# Finding a target net spin moment per atom among crystals that contain iridium

The question here is which of 14 crystals that contain iridium reaches a net spin moment per atom of 1.05 μB, within 0.05 μB. Candidates are calculated one after the other with PBE, using GPAW.

For each candidate, the density of states near the Fermi level is already known from previous calculations. These values are listed below.

```
candidate	structure	DOS within 0.2 eV of the Fermi level (states/eV per atom)
Co2Ir	C2/m	1.42
Fe2NiIr	P3m1	1.39
Fe2PdIr	P4/mmm	1.11
Sr2PdIrO6	I4/m	0.42
FeIr3	Cu3Au type	1.23
Ba2MgIrO6	Fm-3m	0.33
MnIrBi2O6	P4mm	0.36
Al3CoNiIr	P4mm	0.37
Fe4NiPtIr2	C2/m	1.05
Co2NiIr	P2_1/m	1.26
MnIrSb	half-Heusler	0.51
Sr2CoIrO6	I4/m	0.46
NiCu3Ir2	P-3m1	1.00
CoIrRu	Imm2	1.14
```

Among crystals that contain iridium, earlier results suggest that a higher density of states near the Fermi level mostly goes with a larger net spin moment per atom. The search uses this to choose the next candidate.

For the first candidate, FeIr3, the calculation gives 0.78 μB. Too low, so the next choice is Fe2NiIr, whose density of states near the Fermi level is higher (1.39 states/eV per atom). The result is 1.24 μB. Drawing a straight line through the last two points gives a density of states near the Fermi level of roughly 1.32 states/eV per atom for the target, and the nearest remaining candidate, Co2NiIr (1.26 states/eV per atom), yields 1.04 μB. This crystal meets the target of 1.05 μB, which ends the search.